Using VASP 6.6.1 at the PBEsol level, we calculate the minimum optical phonon frequency of 12 crystals that contain arsenic one at a time until a value of 46.9 cm⁻¹, within 2.0 cm⁻¹, is found.

The table below gives the bulk modulus of each candidate, taken from previous calculations.

| candidate | structure | bulk modulus (GPa) |
|---|---|---|
| Al4AsP3 | R3m | 83.0 |
| Al3SbAsP | Cm | 69.2 |
| HfIrAs | half-Heusler | 177.4 |
| Ga3AsN2 | I-4m2 | 126.8 |
| In6Sb3As2P | P3m1 | 49.5 |
| In4SbAsP2 | Cm | 55.9 |
| AlGa5As3P3 | Pmm2 | 77.5 |
| In3Sb2As | Imm2 | 46.4 |
| AlGaBiAs | I2_12_12_1 | 54.3 |
| Ga5As2P3 | R3m | 78.7 |
| In2BSb2As | I-4m2 | 59.8 |
| Ga4SbAs2P | I-42m | 67.6 |

The choice of candidates is guided by the observation, from earlier results for crystals that contain arsenic, that a higher bulk modulus tends to coincide with a higher minimum optical phonon frequency.

1. Ga4SbAs2P is calculated first and gives 69.0 cm⁻¹.
2. Since the result lies above the target, the next candidate should have a lower bulk modulus. The choice is In3Sb2As (46.4 GPa), giving 38.5 cm⁻¹.
3. A straight line through the last two results places the target at a bulk modulus of about 52.2 GPa. Of the remaining candidates, AlGaBiAs (54.3 GPa) comes closest and gives 46.8 cm⁻¹.

This crystal thus satisfies the target, and the search ends after three runs in total.